### Finding the biaxial strain in the (001) plane at which CaMgAsI (Pmm2) reaches a target volume per atom

For CaMgAsI (Pmm2), we searched for the biaxial strain in the (001) plane yielding a volume per atom of 36.895 Å³ within 0.020 Å³, with each run calculated at the MACE-MPA-0 level in MACE 0.3.16. Runs can be carried out only at 0, +0.5, +1 and +1.5 %, with no intermediate settings.

The search starts at 0 % with a result of 36.569 Å³.

With the current value too low, the choice of the next setting follows from the fact that stretching a crystal usually gives it more volume. Accordingly, +0.5 % is calculated next and yields 36.706 Å³.

The linear estimate based on the last two runs is about +1.19 %, and the closest setting that can be used, +1 %, gives 36.826 Å³.

From a straight line through the last two points, the target should lie at roughly +1.29 %. The run at +1.5 %, the nearest setting available, yields 36.933 Å³.

The target of 36.895 Å³ lies between the results for the neighbouring settings +1 % and +1.5 %, but neither result is within the tolerance. The closer of the two is +1.5 %, with 36.933 Å³, and a straight line between the two results reaches the target at about +1.32 %.